The task is to find which of 9 crystals of space group R-3 reaches an elastic constant C13 of 68.0 GPa ±5.0 GPa. Candidates are run one by one with EAM in LAMMPS 22 Jul 2025.

Each candidate's mean nearest-neighbour distance, from earlier calculations:

| candidate | mean nearest-neighbour distance (Å) |
|---|---|
| TaW6 | 2.729 |
| TiTa6 | 2.835 |
| TaAl10Cu | 2.821 |
| Ta3Ni4 | 2.482 |
| WMo6 | 2.727 |
| Ag6Au | 2.859 |
| Al6Ag | 2.849 |
| ZrTiTa12 | 2.834 |
| W6Mo | 2.735 |

Going by past results for crystals of space group R-3, those with a larger mean nearest-neighbour distance mostly show a lower elastic constant C13, and the candidate is chosen accordingly. Starting with TiTa6: 118.5 GPa. Since the value is too high, the next candidate is Ag6Au, whose mean nearest-neighbour distance is larger (2.859 Å). Result: 71.5 GPa. That is the one, so no further candidates need to be checked.